Finding a target volume per atom for SiS2 (CdI2 type) by varying the share of Si replaced by Zr

Here we search for the share of Si replaced by Zr that gives SiS2 (CdI2 type) a volume per atom of 19.651 Å³, with a tolerance of 0.200 Å³, by running r2SCAN+rVV10 calculations in the unnamed code. Runs are available at 0, 25, 50, 75 and 100 % and at no other settings.

Starting at 100 %, the calculation returns 22.847 Å³. The value from the first run, made at the end of the range, is too high. The remaining settings all lie on one side, so 50 % comes next. It yields 20.724 Å³. A linear estimate from the last two runs points to about 25 %. The nearest setting available is 25 %, and there the result is 19.532 Å³. This is within the tolerance of the target, so the search ends here after three runs.

Below is the full list of runs from the steps above, kept in the order in which they were made.

| share replaced (%) | volume per atom (Å³) |
|---|---|
| 100 | 22.847 |
| 50 | 20.724 |
| 25 | 19.532 |